For TaVO5 (Pmc2_1), we seek the biaxial strain in the (001) plane giving a volume per atom of 16.290 Å³, with a tolerance of 0.040 Å³, from PBEsol calculations carried out in Quantum ESPRESSO 7.5. Calculations are available only at 0, +1.5, +3 and +4.5 %.

A first run at 0 % returns 15.434 Å³. The value so far is too low. Since stretching a crystal usually gives it more volume, the next run used +3 %, which gave 16.148 Å³. The last step moved in the right direction but not far enough, so the next run is at +4.5 %, further on. It gives 16.305 Å³. The target of 16.290 Å³ is thus met within the tolerance, and the search stops here. Exactly 16.290 Å³ would follow at about +4.36 %, by interpolation between the runs.